For SrFe2PbO6 (P4/mmm), the aim is to find the pressure at which the lattice parameter a becomes 3.71 Å, within 0.01 Å. This was done with LDA, using VASP 6.6.1. I should say that runs are possible at 0, 2, 4 and 8 GPa and at nothing in between.

I started at 0 GPa, which gave 3.77 Å. Up to now the value is too high. It is known that pressure usually shortens the lattice parameters. Following that, the search moves on to 2 GPa, where the result is 3.75 Å. The result moved towards the target but didn't reach it, so I went on to 4 GPa, which gave 3.74 Å. A straight line through the last two runs reaches the target at about 10.0 GPa. The nearest setting available is 8 GPa, which gave 3.71 Å. That meets the target within the tolerance, so there was no need to go further. In all, the search used four runs.